**Finding the strain along [001] under uniaxial stress that gives YScInN3 (Imm2) a chosen band gap**

The aim is to find the strain along [001] under uniaxial stress giving YScInN3 (Imm2) a band gap of 2.284 eV, accurate to 0.003 eV. Each run is an HSE06 calculation in VASP. Before these calculations, all structures had been relaxed using PBEsol. Any answer must be taken from the settings that can actually be run, which are -1.5, -0.75, 0, +0.75 and +1.5 %.

A first calculation at 0 % yields 2.276 eV. That is too low, and a single run does not show which way to go, so a second run is made at -1.5 %. It gives 2.301 eV. A linear estimate from the last two runs gives about -0.48 %. The nearest setting we can use is -0.75 %, and it yields 2.289 eV. No setting meets the tolerance. The target of 2.284 eV lies between the results for -0.75 % and 0 %, which are neighbours among the available settings, but neither is close enough. The nearer of the two is -0.75 %, at 2.289 eV. A straight line between the two results reaches the target at about -0.46 %.